Here the biaxial strain in the (10-10) plane is varied until the density of Pd (hcp) lies within 0.02 g/cm³ of 11.65 g/cm³. Every run uses r2SCAN and the program VASP 6.6.1. It should be borne in mind that the computations are limited to -2, -1, 0, +1 and +2 %.

Starting at 0 %, the result is 11.74 g/cm³.

As the current value is too high and stretching a crystal usually lowers its density, the search moves to +2 %. This gives 11.56 g/cm³.

A linear estimate from the last two runs puts the target at roughly +1.0 %. The nearest setting we can use is +1 %, and there the result is 11.65 g/cm³.

That result is close enough to the target of 11.65 g/cm³, and the search ends after three runs.